One at a time, 12 crystals of space group Fm-3m are calculated with PBEsol in the unnamed plane-wave code until one has a density of 7.433 g/cm³, within 0.500 g/cm³.

The candidates, with their known mean atomic mass:

```
candidate	mean atomic mass (u)
GeF3	32.41
Sr2GaOsO6	53.12
Cs2AgBiCl6	79.54
MgGe2TeO6	39.32
K2NaAlF6	24.22
InAu3	176.43
Sr2LiReO6	46.44
InPd6Sn	109.01
TiIr7	174.18
Ba2ZrPbO6	66.91
Ba2ZrTiO6	50.97
ZrCoF6	33.02
```

Earlier results for crystals of space group Fm-3m show that those with a higher mean atomic mass mostly have a higher density. This guides the choice here, though the rule is drawn from crystals of space group Fm-3m only. First candidate: ZrCoF6. It gives 3.396 g/cm³. Since the value is too low, Ba2ZrPbO6 is chosen for its higher mean atomic mass of 66.91 u. Its result is 7.375 g/cm³. That result meets the target of 7.433 g/cm³, and the search stops after two runs.